Calculations with SevenNet-0 in SevenNet were run one candidate at a time to find which of 13 crystals that contain silver had a maximum zone-centre phonon frequency without LO shift of 150.9 cm⁻¹, within 10.0 cm⁻¹. For each candidate, the volume per atom was available from previous calculations. These values are listed here.

| candidate | structure | volume per atom (Å³) |
|---|---|---|
| InAg7AuSn | Pm | 19.49 |
| NaAgO | half-Heusler | 15.45 |
| Cu3AgPt | R3m | 14.18 |
| ScAgF4 | R-3m | 13.70 |
| MgAg | CsCl type | 18.63 |
| Li2AgF6 | P-42_1m | 12.48 |
| Nb2Cu3Ag | P3m1 | 15.49 |
| Co2CuAg | R3m | 12.97 |
| PrAl2Ag2 | P4/nmm | 20.96 |
| La2AgSi3Ge3 | Amm2 | 21.95 |
| NaNb2AgO6 | R3 | 12.73 |
| NiCu7Ag2Pt2 | Pmmm | 13.33 |
| InAg2Au | P3m1 | 19.69 |

For crystals that contain silver, earlier results had shown that the volume per atom and the maximum zone-centre phonon frequency without LO shift mostly moved in opposite directions, with a larger volume per atom giving a lower maximum zone-centre phonon frequency without LO shift. We relied on this when choosing.

The search began with NiCu7Ag2Pt2. Its maximum zone-centre phonon frequency without LO shift was calculated as 236.5 cm⁻¹. The result was above the target, and we moved to a larger volume per atom with Nb2Cu3Ag (15.49 Å³), which gave 221.7 cm⁻¹. Since the value was too high, the next candidate had a larger volume per atom. This was MgAg, with a volume per atom of 18.63 Å³, and it gave 173.0 cm⁻¹. The last two results, joined by a straight line, suggested a volume per atom of about 20.05 Å³. The next run was therefore for InAg2Au, at 19.69 Å³, and gave 145.9 cm⁻¹. InAg2Au met the target of 150.9 cm⁻¹ with 145.9 cm⁻¹, after four runs.